Fermi velocity among crystals of two elements

The target is a Fermi velocity of 6.636 ×10⁵ m/s, within 0.200 ×10⁵ m/s, among 8 crystals of two elements. Each candidate is calculated in turn with HSEsol+SOC, using the unnamed plane-wave code. Each candidate's mean nearest-neighbour distance, taken from earlier calculations, is shown in the following table.

```
candidate  structure  mean nearest-neighbour distance (Å)
TiB             Cmcm                                2.069
NbB             Cmcm                                2.131
GaP        rock salt                                2.536
HfB             Cmcm                                2.199
GaSb       rock salt                                2.841
NiTe2      CdI2 type                                2.544
GaAs       rock salt                                2.638
AsTe2      CdI2 type                                2.888
```

Within crystals of two elements, earlier results link a larger mean nearest-neighbour distance to a higher Fermi velocity in most cases, which guides the choice of candidates.

The first candidate is TiB, with a Fermi velocity of 5.665 ×10⁵ m/s.

The value is below the target. A candidate with a larger mean nearest-neighbour distance, HfB at 2.199 Å, gives 6.527 ×10⁵ m/s.

That value meets the target of 6.636 ×10⁵ m/s, so this crystal is the one looked for.